Finding a target change in volume per atom among point defects in crystals that contain gold

We look for a crystal with a change in volume per atom of −1.920 %, within 0.100 %. There are 8 point defects in crystals that contain gold to choose from. Each candidate is calculated on its own, with PBEsol in SIESTA. We already know the distance to the site's neighbours of every candidate from earlier calculations:

```
candidate,crystal structure,defect,mean distance to neighbours (Å)
CuAu2Sn3,Cmc2_1,8.33% As,2.758
Au5Sn,R32,20% Pd,2.905
CuAu5Sn6,R-3,10% Zn,2.792
MnAuSb,half-Heusler,25% Co,2.741
CaAuAs,P6_3/mmc,12.5% La,3.227
InAu3,Pmmn,25% Sn,2.971
CuAuSn2,P3m1,5.56% Pb,2.853
In2AuSn2,Aea2,25% Zn,2.851
```

Which candidate comes next? For point defects in crystals that contain gold, earlier results help. A larger distance to the site's neighbours there mostly means a larger change in volume per atom. We start with CuAuSn2 with 5.56% Pb. Its change in volume per atom comes out as 0.520 %. The result is too high, so we go to a smaller distance to the site's neighbours. The next candidate is MnAuSb with 25% Co (distance to the site's neighbours 2.741 Å). We get −1.890 %. This matches the target of −1.920 %. The search ends here.